## Crystals that contain molybdenum: search for a crystal with the required formation energy

Calculations with r2SCAN+D3(BJ)+SOC in the unnamed code were run one candidate at a time to find which of 13 crystals that contain molybdenum gives a formation energy of -0.2461 eV/atom within 0.0400 eV/atom. The table below records the mean nearest-neighbour distance of each candidate, as obtained in earlier calculations.

```
candidate  structure  mean nearest-neighbour distance (Å)
Al2WMo5        P-4m2                                 2.53
Al2RuMo5       P-4m2                                 2.51
Ta2Mo3        I4/mmm                                 2.73
Ti2NbMoN2       Imm2                                 2.05
Ti2RuMoN2       Imm2                                 2.07
Ti2VMoN2        Imm2                                 2.00
HfTi2MoN4       Pmm2                                 2.14
TiMoN2         P-6m2                                 2.13
W2Mo3         I4/mmm                                 2.72
Nb2Mo3        I4/mmm                                 2.74
ZrMoN2         P-6m2                                 2.18
Mo3B2         P4/mbm                                 2.18
HfMoN2         P-6m2                                 2.18
```

Among crystals that contain molybdenum, earlier data showed mean nearest-neighbour distance and formation energy mostly rising together: a larger mean nearest-neighbour distance usually meant a higher formation energy. Candidates were picked accordingly.

Run one was done for Ti2NbMoN2 and gave -1.0564 eV/atom.

Since the value fell short of the target, Al2WMo5 was chosen for its larger mean nearest-neighbour distance of 2.53 Å. The result was -0.2289 eV/atom.

This crystal matched the requirement, and the search ended after two runs.